We searched for the pressure that gave Zn (hcp) a volume per atom of 13.53 Å³, within 0.10 Å³. The calculations used PBEsol in VASP 6.6.1. Runs were possible only at 0, 5, 10 and 15 GPa.

We started at 10 GPa. The result was 13.04 Å³.

The current value was too low. The next step followed from the fact that pressure lowers the volume per atom. We chose 5 GPa. It gave 13.59 Å³.

With 13.59 Å³ at 5 GPa, the target was met. In total we made two runs.